We look for the pressure that brings the lattice parameter a of ZrTi2Si2Ge (Cmmm) to 3.7281 Å within 0.0050 Å, using PBE in VASP. Only 0, 5, 10 and 15 GPa are available as settings for the runs.

The first run, at 15 GPa, gives 3.6646 Å.

The current result is too low. We use the fact that pressure usually shortens the lattice parameters and choose 10 GPa as the next setting. This run gives 3.6946 Å.

The linear estimate from the last two runs points to about 4.4 GPa. We run at 5 GPa, the closest available setting, and obtain 3.7267 Å.

With this run the target 3.7281 Å is met within the tolerance. The search is complete after three runs.